This section asks what share of In replaced by Bi brings the density of InAgO2 (R-3m) to 7.618 g/cm³. A tolerance of 0.040 g/cm³ applies, and the calculations use PBE in Quantum ESPRESSO. No settings other than 0, 33.3, 66.7 and 100 % can be run.

At 66.7 %, the first calculation gives 7.474 g/cm³.

Since the value is too low and one run gives no trend, a further run follows at 0 %. It gives 6.921 g/cm³.

The last change took the value further from the target. The setting is moved to the other side, to 100 %. The result is 7.642 g/cm³.

This result is within the tolerance. No further run is needed.